# Mean nearest-neighbour distance of AlRu (CsCl type) as a function of pressure

We search for the pressure that brings the mean nearest-neighbour distance of AlRu (CsCl type) to 2.5491 Å. The tolerance is 0.0030 Å. All runs use PBEsol in the unnamed code. Calculations can be done for 0, 2.5, 5 and 10 GPa and for no other setting.

The first run, at 0 GPa, gives 2.5770 Å. The value so far is too high. We know that pressure usually brings the atoms closer together. This points to 2.5 GPa as the next setting. It gives 2.5675 Å. A linear estimate from the last two runs points to about 7.3 GPa. We run at 5 GPa, the closest setting available. The result is 2.5585 Å. Drawing a straight line through the last two results gives about 7.6 GPa. The nearest setting we can use is 10 GPa. There the value is 2.5416 Å. No setting meets the target. The results for the neighbours 5 GPa and 10 GPa bracket 2.5491 Å, but both miss the tolerance. The nearest is 10 GPa, at 2.5416 Å. Linear interpolation puts the target near 7.8 GPa.

The runs appear below in the order in which they were carried out.

| pressure (GPa) | mean nearest-neighbour distance (Å) |
|---|---|
| 0 | 2.5770 |
| 2.5 | 2.5675 |
| 5 | 2.5585 |
| 10 | 2.5416 |